### Finding the strain along [100] under uniaxial stress that gives Si3GeSnC3 (Pmm2) a chosen mean nearest-neighbour distance

For Si3GeSnC3 (Pmm2), the strain along [100] under uniaxial stress is varied until the mean nearest-neighbour distance reaches 2.037 Å within 0.001 Å, with each run calculated by PBE in GPAW. The choice is limited to -3, -1.5, 0, +1.5 and +3 %, because runs were possible only at these settings.

A first run at -1.5 % results in 2.025 Å.

Up to this point the value was too low. It is known that stretching a crystal usually moves its atoms apart, so the search moved to +1.5 % and obtained 2.035 Å.

The last step went the right way but not far enough, so the next run is at +3 %, further on. It gives 2.038 Å.

The result lies close enough to 2.037 Å to count as a match, and the search stopped here.

An interpolation between the runs gives about +2.50 % as the setting for exactly 2.037 Å.